## Matching a chosen electron affinity within sheets that contain molybdenum

This search goes through 9 sheets that contain molybdenum one at a time, calculating the electron affinity with LDA in Quantum ESPRESSO, until one reaches 4.60 eV within 0.03 eV. For each candidate, the mean nearest-neighbour distance from previous calculations is listed below.

```
candidate	form	mean nearest-neighbour distance (Å)
MoS2	4 layers	2.38
MoTe2	turned 180°, Te over a hollow	2.70
MoSe2	turned 180°, Se over Se	2.50
WMoS4	single layer	2.38
WMoSe4	single layer	2.50
MoTeSe	single layer	2.56
WMoTe4	single layer	2.70
MoSeS	single layer	2.42
MoTeS	2 layers	2.50
```

The choice is steered by earlier results for sheets that contain molybdenum, in which mean nearest-neighbour distance and electron affinity mostly move in opposite directions, a larger mean nearest-neighbour distance going with a smaller electron affinity. A first run on WMoSe4 returns an electron affinity of 3.90 eV. As the result is below the target, the next candidate should have a smaller mean nearest-neighbour distance. MoS2, at 2.38 Å, comes out at 4.60 eV. That matches the target of 4.60 eV. Search closed after two runs.